The task: find the strain along [010] under uniaxial stress at which WMo2Si6 (C222) has a volume per atom of 13.05 Å³, within 0.02 Å³. We use PBEsol in GPAW for each run. The calculations can be done at -4.5, -3, -1.5 and 0 %. No other settings are available.

At 0 %, the first run gives 13.30 Å³.

The last value was too high. Since stretching a crystal usually gives it more volume, the right move is toward −3 %. The result there is 13.05 Å³. Good, that is within the tolerance. No more runs are needed.